Screening crystals that contain ruthenium for a crystal with a given density of states near the Fermi level

The question here is which of 13 crystals that contain ruthenium has a density of states near the Fermi level of 0.913 states/eV per atom, within 0.040 states/eV per atom. The density of states near the Fermi level is calculated with rSCAN in VASP, one candidate at a time. Before these calculations, all structures were relaxed with PBE. For each candidate, the mean atomic mass is known in advance, as listed here.

| candidate | mean atomic mass (u) |
|---|---|
| ZrHfRu3N5 (Imm2) | 64.30 |
| Ru2W (cubic Laves) | 128.66 |
| NbRu (CsCl type) | 96.99 |
| CaRuO3 (cubic perovskite) | 37.83 |
| Ru2Mo (cubic Laves) | 99.36 |
| SrRuO3 (I4/mcm) | 47.34 |
| RuBiO3 (R3m) | 71.61 |
| TaRu2 (cubic Laves) | 127.70 |
| TiNi3Ru3W (Pmm2) | 88.87 |
| AlRu (CsCl type) | 64.03 |
| Ta3NbRu4 (I4/mmm) | 130.00 |
| Pt2RuMo3Si3 (P3m1) | 95.93 |
| TiRu (CsCl type) | 74.47 |

In earlier results for crystals that contain ruthenium, the mean atomic mass and the density of states near the Fermi level mostly rise together, those with a higher mean atomic mass having a higher density of states near the Fermi level. We follow this trend in choosing.

Starting with Ru2Mo, we obtain 1.357 states/eV per atom. The value lies above the target, so the next candidate should have a lower mean atomic mass. We choose RuBiO3 (71.61 u) and obtain 0.320 states/eV per atom. A linear estimate from the last two results suggests a mean atomic mass near 87.48 u. The closest remaining candidate is TiNi3Ru3W, at 88.87 u, which yields 0.911 states/eV per atom. This is the crystal we wanted, and the search ended after three runs.